The question was at which biaxial strain in the (001) plane the volume per atom of Mo2N (I4_1/amd) reached 11.86 Å³, within 0.01 Å³. We answered it with PET-OMat-S calculations in UPET 0.3.1. We could run the calculations at -1.5, -1, -0.5 and 0 % and at no other settings.

The search began at 0 %, which gave 12.05 Å³.

The current value was too high. The next step followed from the fact that stretching a crystal usually gives it more volume. We chose -1 %. It gave 11.93 Å³.

A straight line through the last two runs reached the target at about -1.58 %. The nearest available setting was -1.5 %. It gave 11.86 Å³.

The result was close enough to the target of 11.86 Å³. The search ended after three runs.